**How the biaxial strain in the (001) plane sets the density of CuAsS (Pnma)**

The aim here is to find the biaxial strain in the (001) plane at which CuAsS (Pnma) has a density of 4.658 g/cm³, give or take 0.006 g/cm³, using calculations with PBE in CP2K 2026.2. Any answer has to come from a short list, since runs are available at -1, 0, +1 and +2 % and nowhere in between.

Starting at 0 %, we obtain 4.699 g/cm³. At this point the value is too high. It is well established that stretching a crystal usually lowers its density, so +2 % is the sensible next step. It gives 4.624 g/cm³. Drawing a straight line through the two most recent results puts the target near +1.1 %. We run at +1 %, the closest setting on offer, and get 4.660 g/cm³. Close enough to the target of 4.658 g/cm³, that result ends the search.